This search looks for the biaxial strain in the (110) plane that brings the density of states near the Fermi level of Fe2CoNi (P4/mmm) to 1.046 states/eV per atom, within 0.007 states/eV per atom, using PBEsol in VASP. We can run at -4.5, -3, -1.5 and 0 %, nothing in between.

At 0 % the result is 1.187 states/eV per atom. Since the first run was at the end of the range and already came out too high, the search can move in one direction only. -1.5 % gives 1.146 states/eV per atom. Following a straight line through the last two runs, about -5.2 % should hit the target. At -4.5 %, the nearest setting available, the result is 1.047 states/eV per atom. Close enough to 1.046 states/eV per atom, and the search stops here.